The band gap of MgO (rock salt) is to be brought to 4.528 eV, within 0.010 eV, by choosing the shear strain between [001] and [110]. LDA calculations in FLEUR MaX-R8.1 are used. The geometries come from an earlier relaxation with PBEsol. Runs can be made at 0, +2.25, +4.5 and +6.75 % only.

The search starts at +4.5 %. This gives 4.433 eV. The value is below the target. The direction is not yet known, so a second run follows at 0 %. The result is 4.622 eV.

A linear estimate from the last two runs puts the target near +2.2 %. The closest setting is +2.25 %, which gives 4.533 eV. This is close enough to the target. The search took three runs in all.